# Going through crystals of space group I-4m2 for one with the wanted isotopically pure lattice thermal conductivity at 300 K

Looking for an isotopically pure lattice thermal conductivity at 300 K of 66.64 W/(m K) within 2.00 W/(m K) among 13 crystals of space group I-4m2, calculating one candidate at a time with PET-OMat-S in UPET 0.3.1.

From earlier calculations we already know the Debye temperature for every candidate. Here they are:

```
candidate    elastic Debye temperature (K)
AlIn2N3                                472
Zn2CdSeS2                              276
GaIn2Sb3                               194
BeCd2Te2Se                             207
GaIn2P3                                323
AlIn2AsP2                              312
Zn2HgTe3                               181
AlGa2In2As5                            281
Al2InP2N                               433
Ga2InP3                                361
GaIn2Bi3                               147
GaIn2As3                               251
Ga3In5Sb8                              196
```

The choice is guided by earlier results for crystals of space group I-4m2, where a higher Debye temperature mostly came with a higher isotopically pure lattice thermal conductivity at 300 K.

We started with GaIn2P3. Its isotopically pure lattice thermal conductivity at 300 K comes out at 39.70 W/(m K). Below target. Next is AlIn2N3, with a higher Debye temperature (472 K). Result: 66.09 W/(m K). That settles it: this is the crystal we were looking for.